Screening crystals of space group P3m1 for a target minimum optical phonon frequency

Target: a minimum optical phonon frequency of 62.7 cm⁻¹, within 4.0 cm⁻¹. Candidates: 11 crystals of space group P3m1. Method: LDA in GPAW, one candidate at a time. The mean atomic mass is already known for each candidate:

| candidate | mean atomic mass (u) |
|---|---|
| LiInSe2 | 70 |
| SiGe7 | 67 |
| LaYO3 | 55 |
| Al3SbAs2 | 59 |
| HgCdTe2 | 142 |
| GaAuTe2 | 130 |
| InBPN | 43 |
| Co2NiGe2 | 64 |
| CuSbPCl | 63 |
| ZnCdTeSe | 96 |
| ZrSiC2 | 36 |

The search relies on a rule for crystals of space group P3m1. From earlier results, those with a higher mean atomic mass mostly show a lower minimum optical phonon frequency.

1. Candidate 1 is LiInSe2, with a result of 36.6 cm⁻¹.
2. Below the target, so we move to a lower mean atomic mass. LaYO3 has 55 u and gives 124.3 cm⁻¹.
3. A straight line through the last two results points to a mean atomic mass of about 66 u. So SiGe7, with 67 u, is next. This gives 49.9 cm⁻¹.
4. A linear estimate from the last two results gives a mean atomic mass of about 65 u. The closest remaining candidate is Co2NiGe2, at 64 u. The result is 98.7 cm⁻¹.

After four runs, the search stopped without a hit. The expected range for the mean atomic mass is 64 u to 67 u. This follows from the results and the rule used to pick candidates. No untried candidate is inside this range. The best result was 49.9 cm⁻¹, for SiGe7.